At what share of Cd replaced by Zn does CdP2 (I4_122) have a lattice parameter c of 4.225 Å, within 0.010 Å? PET-OMAD-S runs in UPET 0.3.1 are used to find out. The available settings are 0, 25, 50, 75 and 100 %, and nothing in between can be run.

At 100 %, the first result is 4.158 Å. Already at an end of the range, the first run gave a value that is too low. That leaves settings on one side only. Next is 50 %, which gives 4.286 Å. From the last two runs, a linear estimate gives roughly 74 %. 75 % is the nearest setting on offer, and it yields 4.218 Å. Here the search ends, since the result is within the tolerance.